We determine, with PBEsol in VASP, the pressure at which Zn3Sb2 (Pn-3m) attains a volume per atom of 23.203 Å³ to within 0.080 Å³. The accessible settings are restricted to 0, 1.5, 3 and 4.5 GPa.

We begin at 0 GPa and obtain 24.381 Å³. Because pressure lowers the volume per atom, a value that is too high points to 3 GPa. It gives 23.173 Å³. This satisfies the tolerance, and the search is complete after two runs.